# Searching crystals of space group P4_2/mnm for a target Young's modulus

Can one of 9 crystals of space group P4_2/mnm reach a Young's modulus of 490.4 GPa? A match within 10.0 GPa counts. We test candidates one after another with PET-OMAD-S, run in UPET. Past calculations have worked out the volume per atom for each of these crystals. The table below collects them.

```json
[
  {"candidate": "GaP", "volume per atom (Å³)": 21.179},
  {"candidate": "InP", "volume per atom (Å³)": 26.816},
  {"candidate": "In3Os", "volume per atom (Å³)": 22.248},
  {"candidate": "BeO", "volume per atom (Å³)": 7.149},
  {"candidate": "MgO", "volume per atom (Å³)": 12.463},
  {"candidate": "SiO2", "volume per atom (Å³)": 7.864},
  {"candidate": "AlAs", "volume per atom (Å³)": 24.005},
  {"candidate": "CdO", "volume per atom (Å³)": 16.840},
  {"candidate": "AlN", "volume per atom (Å³)": 10.900}
]
```

For crystals of space group P4_2/mnm, earlier results point one way. When the volume per atom is larger, the Young's modulus is mostly lower. That helps decide which candidate to try.

The first candidate is GaP. Its Young's modulus comes out at 90.2 GPa. That falls short. Next is SiO2, whose volume per atom is smaller at 7.864 Å³. The calculation yields 491.7 GPa. This crystal is the one that was sought, and the search stops.